We want to find, among 10 crystals that contain copper, one whose net spin moment per atom is 0.97 μB to within 0.03 μB. Each candidate is calculated in turn with revTPSS in VASP. The geometries were taken from an earlier relaxation with PBEsol. Below is the density of states near the Fermi level of every candidate as obtained in earlier calculations.

```json
[
  {"candidate": "Al5CoCuPt2Ir", "structure": "Pm", "DOS within 0.2 eV of the Fermi level (states/eV per atom)": 0.306},
  {"candidate": "CoCu", "structure": "NiAs type", "DOS within 0.2 eV of the Fermi level (states/eV per atom)": 0.723},
  {"candidate": "Co2NiCu", "structure": "Cmmm", "DOS within 0.2 eV of the Fermi level (states/eV per atom)": 0.982},
  {"candidate": "CoCu3", "structure": "Imm2", "DOS within 0.2 eV of the Fermi level (states/eV per atom)": 0.836},
  {"candidate": "TlCuF4", "structure": "R-3m", "DOS within 0.2 eV of the Fermi level (states/eV per atom)": 0.569},
  {"candidate": "Co2Cu3", "structure": "R-3m", "DOS within 0.2 eV of the Fermi level (states/eV per atom)": 0.481},
  {"candidate": "ZnCu2PbO4", "structure": "P-3m1", "DOS within 0.2 eV of the Fermi level (states/eV per atom)": 0.581},
  {"candidate": "CoCu", "structure": "WC type", "DOS within 0.2 eV of the Fermi level (states/eV per atom)": 0.737},
  {"candidate": "Al5CoNi2CuIr", "structure": "Pm", "DOS within 0.2 eV of the Fermi level (states/eV per atom)": 0.348},
  {"candidate": "NiCu2Ag", "structure": "R-3m", "DOS within 0.2 eV of the Fermi level (states/eV per atom)": 0.527}
]
```

The choice is guided by a pattern seen in earlier results for crystals that contain copper: a higher density of states near the Fermi level mostly comes with a larger net spin moment per atom. The first candidate is CoCu3, and its net spin moment per atom comes out as 0.33 μB. Because the result is too low, we choose Co2NiCu next, whose density of states near the Fermi level of 0.982 states/eV per atom is higher. Its value is 0.99 μB. This is the crystal we were looking for, so the search ends here, after two runs.